Screening crystals that contain hafnium for a chosen value of Young's modulus

Among 10 crystals that contain hafnium, we look for one whose Young's modulus is 564.6 GPa, allowing 20.0 GPa. Each candidate's Young's modulus is calculated in turn using PBEsol in VASP 6.6.1.

Each candidate has already had its volume per atom calculated, and these earlier results are summarised below.

| candidate | volume per atom (Å³) |
|---|---|
| HfNbV2N4 (P3m1) | 9.64 |
| HfTi2CN2 (P3m1) | 10.26 |
| Rb4HfSe4 (P-43m) | 36.68 |
| HfRhBi (half-Heusler) | 21.19 |
| HfGeO4 (F-43m) | 25.14 |
| ZrHfNi2Sn2 (P-4m2) | 18.48 |
| HfIrSb (half-Heusler) | 20.47 |
| HfGeO4 (P2_1/c) | 10.84 |
| HfNbB4 (Pmmm) | 9.39 |
| Hf2VB6 (R-3m) | 9.13 |

Within crystals that contain hafnium, those with a larger volume per atom have in earlier results mostly shown a lower Young's modulus, so the volume per atom serves as a guide when choosing among the candidates.

The first candidate is HfGeO4 (P2_1/c), whose Young's modulus comes out at 289.1 GPa. The result is too low, so we pick HfNbB4, which has a smaller volume per atom of 9.39 Å³. Its calculation gives 562.3 GPa. We have therefore found the crystal in question and can stop here.